For Ta3V8W (R3m), the aim is a volume per atom of 15.043 Å³ within 0.030 Å³, reached by varying the biaxial strain in the (0001) plane. The runs use PBE in VASP 6.6.1. Runs can be carried out at -2.4, -1.2, 0, +1.2 and +2.4 %, and at no other setting.

The first run, at 0 %, gives 14.908 Å³.
Physical reasoning fixes the next step. The present value is too low, and stretching a crystal usually gives it more volume, so the search continues with +2.4 %, giving 15.218 Å³.
Following a straight line through the two latest results leads to about +1.0 %. The nearest setting, +1.2 %, produces 15.053 Å³.
After three runs, the search ends at +1.2 %, where the value of 15.053 Å³ meets the target.